The pressure at which KLaZr2Se6 (P4/mmm) reaches the lattice parameter a I was after

For KLaZr2Se6 (P4/mmm), I searched for the pressure that sets its lattice parameter a to 5.092 Å, within 0.007 Å, using PBEsol in the unnamed code. Only the following settings could be computed: 0, 1.5, 3, 4.5 and 6 GPa.

I started at 4.5 GPa and got 5.054 Å.

So far the value was too low. It is well established that pressure usually shortens the lattice parameters, so the next setting to try was 3 GPa, and it gave 5.088 Å.

That is close enough to the target of 5.092 Å, so the search ends after two runs.